The goal is a density of 6.12 g/cm³ for ZnSe (P4/nmm), within 0.05 g/cm³. We vary the share of Zn replaced by Cd and calculate each setting with r2SCAN+D4 in the unnamed code. Only 0, 25, 50, 75 and 100 % are available as settings for the runs.

At 0 %, the first calculation yields 5.31 g/cm³. Our first run sits at an extreme setting, and its value comes out too low. Only settings on one side remain, so we try 25 % next, which gives 5.57 g/cm³.

From the last two runs, a linear estimate gives about 78 %. The nearest setting we can use is 75 %, and it gives 6.13 g/cm³. The result falls within the tolerance, and we stop after three runs.

The table below lists every run described above, in the order we made them.

| share replaced (%) | density (g/cm³) |
|---|---|
| 0 | 5.31 |
| 25 | 5.57 |
| 75 | 6.13 |